The target was a band gap of 2.68 eV, within 0.20 eV. The candidates were 9 crystals that contain hafnium. I calculated one at a time, with r2SCAN in VASP. The structures were relaxed first, with PBE. These calculations used them as they were. These are the known mean atomic masses of the candidates:

\begin{tabular}{lrr}
\hline
candidate & structure & mean atomic mass (u) \\
\hline
ZrHfN2 & Pmmn & 74 \\
HfSiGe2O8 & P3 & 40 \\
HfTi2O6 & P-3m1 & 41 \\
ZrHfTa2Nb2N6 & Cm & 75 \\
HfTiVMoO8 & P2 & 42 \\
BaHfFe2O6 & R3 & 52 \\
HfTiO4 & I4\_1md & 48 \\
HfSi2SnO8 & C2 & 40 \\
ZrHf2SiSe8 & Cm & 92 \\
\hline
\end{tabular}

Earlier results help here. For crystals that contain hafnium, those with a higher mean atomic mass mostly show a smaller band gap. So the mean atomic mass guides the search. I started with HfSiGe2O8, which gave 4.24 eV. The result was above the target. So I went to a higher mean atomic mass and chose HfTiO4 (48 u). That gave 2.73 eV. This one fits, so I stopped here.